## Identification of a crystal with a target band gap among crystals of space group Cm that contain selenium

Among 8 crystals of space group Cm that contain selenium, the one with a band gap of 0.65 eV, within 0.07 eV, was sought. The band gap was calculated for one candidate at a time at the LDA (VWN) level with FLEUR. Prior to these calculations, all structures were relaxed at the r2SCAN level.

The candidates are listed below together with their known mean atomic mass.

| candidate | mean atomic mass (u) |
|---|---|
| CaCu2SiSeS3 | 46.30 |
| Mg2ZnCdSeS3 | 50.19 |
| ZnCu2SiSeS3 | 49.46 |
| NaYSeS | 55.73 |
| Cd2SeS | 83.96 |
| Ge2Sn2Te3Se | 105.56 |
| HgCdSe2 | 117.74 |
| Ir3Te2Se4 | 127.53 |

The choice of the next candidate was based on earlier results for crystals of space group Cm that contain selenium, according to which a higher mean atomic mass is mostly accompanied by a smaller band gap.

Initially, NaYSeS was calculated, and its band gap was found to be 1.90 eV.

This result is too high, so a crystal with a higher mean atomic mass was chosen next: Ge2Sn2Te3Se, whose mean atomic mass is 105.56 u. It gave 0.20 eV.

According to a linear estimate, the target corresponded to a mean atomic mass of about 92.37 u. The next candidate was Cd2SeS (83.96 u), which gave 0.54 eV.

The search was ended without a match after three runs. From the results obtained and the rule used to guide the search, the wanted crystal would be expected to have a mean atomic mass between 55.73 u and 83.96 u, but none of the untried candidates falls within this interval. The closest value was found for Cd2SeS, at 0.54 eV.